Tuning the in-plane stress of K6ZnTe4 (P6_3mc) by biaxial strain in the (0001) plane

K6ZnTe4 (P6_3mc), in-plane stress. Want 0.297 GPa, within 0.060 GPa. Will scan biaxial strain in the (0001) plane. PBE calculations in VASP 6.6.1. Settings are limited to -2, -1, +1 and +2 %. Other values cannot be run.

Started at −1 %. Result: −0.301 GPa.

So far the value is too low. We know that more stretching needs more tensile stress. That points to +1 %, which gives 0.275 GPa. This meets the target of 0.297 GPa. Done after two runs.